The task is to find the thickness of a film with (11-20) faces that brings the band gap of Zn2TeSe (P3m1) to 1.91 eV within 0.06 eV. To this end, calculations were performed with LDA in GPAW. Prior to these calculations, the crystal structures had been relaxed with PBEsol. Calculations can be carried out only at the following settings: 4.1, 6.2, 8.3 and 10.3 Å.

The initial run was made at 6.2 Å and produced 2.09 eV.

To determine the direction of change, given that the value is too high, a second run was made at 8.3 Å. It produced 1.90 eV.

This value agrees with the target of 1.91 eV within the tolerance, and the search ends here.